## VTe2 (single layer): matching a target film height by varying the biaxial strain in its plane

We searched for the biaxial strain in its plane that gave VTe2 (single layer) a film height of 3.46 Å, within 0.01 Å. The calculations used PBEsol in VASP. The available settings were 0, +1, +2 and +3 %. No others could be used.

We started at 0 %. The result was 3.48 Å. The first run sat at the edge of the available settings, and its value came out too high. That left one side to search. +2 % came next and gave 3.42 Å.

Fitting a straight line to the last two points gave about +0.7 %. At +1 %, the nearest available setting, the value was 3.45 Å. This lay within the tolerance of the target, so we stopped.